The task is to identify which of 13 crystals of space group P-3m1 has a volume per atom of 12.7 Å³, within 0.2 Å³. The volume per atom is calculated with EAM in LAMMPS, one candidate at a time.

The mean atomic mass of each candidate is already known and is listed below.

| candidate | mean atomic mass (u) |
|---|---|
| ZrTi | 69.5 |
| FePd | 81.1 |
| FeCoNi2 | 58.0 |
| AgPt | 151.5 |
| AlCu3 | 54.4 |
| Co3Pd | 70.8 |
| CoNiPd | 74.7 |
| TiAg | 77.9 |
| Co6Pd | 65.7 |
| AlCoCu2 | 53.3 |
| NiCu | 61.1 |
| FeNi4Pd | 66.2 |
| Ta4W5 | 182.6 |

Since earlier results for crystals of space group P-3m1 show a larger volume per atom mostly where the mean atomic mass is higher, the candidates are chosen with this in view.

Starting with ZrTi, one obtains a volume per atom of 20.6 Å³.

Since the result is too high, the search moves to a lower mean atomic mass. The candidate AlCoCu2, whose mean atomic mass is 53.3 u, gives 12.6 Å³.

It is thus the crystal that was sought, and the search ends here.